## Tuning the density of AlBAs2 (R3m) by biaxial strain in the (0001) plane

For AlBAs2 (R3m), the density should reach 4.36 g/cm³, give or take 0.01 g/cm³. The setting varied is the biaxial strain in the (0001) plane, and each run uses PBEsol in ABINIT. Runs are available only at the following settings: -0.8, 0, +0.8 and +1.6 %.

The search starts at +1.6 %, which gives 4.20 g/cm³. The value so far is too low. Since stretching a crystal usually lowers its density, the next setting to try is +0.8 %, and it gives 4.25 g/cm³. A straight line through the last two runs reaches the target at about -0.96 %. The nearest available setting is -0.8 %, which gives 4.36 g/cm³. That is within the tolerance of the target, so the search ends after three runs in total.